Target in-plane stress of GaCuS2 (I-42d): search over biaxial strain in the (001) plane

Sought: the biaxial strain in the (001) plane at which GaCuS2 (I-42d) has an in-plane stress of 1.44 GPa, within 0.20 GPa. Calculated with r2SCAN in the unnamed plane-wave code. The settings open to calculation are -1.5, -0.75, +0.75 and +1.5 %, and no others.

The search starts at −1.5 %, with a result of −1.62 GPa. The current value is too low. It is known that more stretching needs more tensile stress. The next setting is therefore +0.75 %, giving 0.77 GPa. A straight line through the last two runs reaches the target at about +1.38 %. The nearest available setting, +1.5 %, gives 1.49 GPa. The result is within the tolerance, and the search stops.